### Finding the biaxial strain in the (0001) plane that gives Ta2Nb3N5 (P-6m2) the wanted volume per atom

The question here is what biaxial strain in the (0001) plane brings the volume per atom of Ta2Nb3N5 (P-6m2) to 11.182 Å³, to within 0.020 Å³. Calculations with PET-OMat-S in UPET answer it. Calculations were possible at -0.8, 0, +0.8 and +1.6 %, and at no other settings.

At 0 % the result is 11.041 Å³. Stretching a crystal usually gives it more volume. Given that the value is too low, +1.6 % is the sensible next setting, and it gives 11.326 Å³. Drawing a straight line through the last two results puts the target near +0.79 %. I ran the nearest setting, +0.8 %, and got 11.183 Å³. That is within the tolerance, so the search stops here.